**Finding the strain along [010] under uniaxial stress that gives Ga2AsP (Pmc2_1) the right mean nearest-neighbour distance**

At what strain along [010] under uniaxial stress does Ga2AsP (Pmc2_1) arrive at a mean nearest-neighbour distance of 2.417 Å, give or take 0.001 Å? The search below answers this with MACE-MPA-0 calculations in MACE. Runs are available at 0, +1.2, +2.4 and +3.6 % and at no other settings.

The search begins at 0 %, where the result is 2.411 Å. So far the result is too low. Physics offers a guide here: stretching a crystal usually moves its atoms apart. Following that hint, the next run uses +2.4 % and yields 2.420 Å. A linear estimate from the last two runs points to roughly +1.6 %, so the next run uses the nearest available setting, +1.2 %, and yields 2.417 Å. This result is close enough to the target of 2.417 Å, and the search stops.